This search finds the pressure that brings the change in volume per atom of ZrHfSe2O2 (Pmm2) to -4.19 %, with a tolerance of 0.30 %. All runs were done with MACE-MPA-0 in MACE 0.3.16. Keep in mind that the calculations are available at 2, 4, 6 and 8 GPa and at no other settings.

At 2 GPa, the result is -2.16 %.

Starting from an extreme setting, the first result was too high. Settings on that side are exhausted by definition, so we move inward to 6 GPa. The result there is -6.14 %.

The last two runs suggest, by a straight line, a setting of about 4.0 GPa. At 4 GPa, the closest available, the result is -4.25 %.

That meets the target within the tolerance, which ends the search after three runs.